Of 10 zirconium-doped crystals that contain carbon, which reaches a change in volume per atom of 0.458 %, within 0.030 %? Calculations with MACE-MPA-0 in MACE 0.3.16 answer this, one candidate at a time. For each candidate, the distance to the site's neighbours from earlier calculations is:

```
candidate,crystal structure,defect,mean distance to neighbours (Å)
TaNb3C3,R3m,"Zr-doped, cell of 28 atoms",2.25
Hf3Al2W3C4,P3m1,"Zr-doped, cell of 48 atoms",2.26
HfTi2C3,P-3m1,"Zr-doped, cell of 24 atoms",2.30
Hf2TiCN2,P-3m1,"Zr-doped, cell of 24 atoms",2.30
LaB4C2,Amm2,"Zr-doped, cell of 28 atoms",3.00
TaNbCN,R3m,"Zr-doped, cell of 28 atoms",2.29
Hf3C2N,I4/mmm,"Zr-doped, cell of 30 atoms",2.32
TiC,rock salt,"Zr-doped, cell of 32 atoms",2.24
HfMoCN,P3m1,"Zr-doped, cell of 36 atoms",2.34
Ti3Ta3Al2C4,P3m1,"Zr-doped, cell of 48 atoms",2.24
```

Among zirconium-doped crystals that contain carbon, those with a larger distance to the site's neighbours have mostly had a smaller change in volume per atom in earlier results, and the search uses this.

1. The search starts with Zr-doped Hf3C2N, which gives 0.415 %.
2. The result lies below the target, so Zr-doped HfTi2C3 is tried next, as its distance to the site's neighbours is smaller (2.30 Å). It gives 0.448 %.

The result is within the tolerance. This crystal is the one sought, found after two runs.